## Search among crystals of four elements for a target electronic permittivity

Calculations with PBEsol in the unnamed plane-wave code were run on 9 crystals of four elements, one at a time, to find one whose electronic permittivity reached 6.4 within 0.2.

The table below records the band gap of the candidates, taken from earlier calculations.

```
candidate	band gap (eV)
Sc2GaIn2N5 (C2/m)	1.44
Al2Ga4AsP5 (Pmm2)	1.33
Ca2AuBrO2 (R-3m)	2.77
CsRbPb2Br6 (Pmn2_1)	2.71
GeSn3Se2S6 (P1)	1.61
Si3GeN4O2 (P1)	4.19
TiZn2PbO6 (R3)	1.58
AlCu2BSe4 (I-4)	1.38
Mg2GaIn3O8 (R-3m)	1.97
```

For crystals of four elements, earlier results showed band gap and electronic permittivity moving in opposite directions: where the band gap was larger, the electronic permittivity was mostly lower. The candidates were chosen accordingly.

Started with Mg2GaIn3O8, which gave 4.0. Below target, so the search went to Al2Ga4AsP5, whose band gap of 1.33 eV is smaller. Result: 10.1. The last two results, joined by a straight line, placed the target near a band gap of 1.72 eV. The nearest candidate left, GeSn3Se2S6 at 1.61 eV, was run next and gave 6.4. The value fell within the tolerance, so the search ended with this crystal.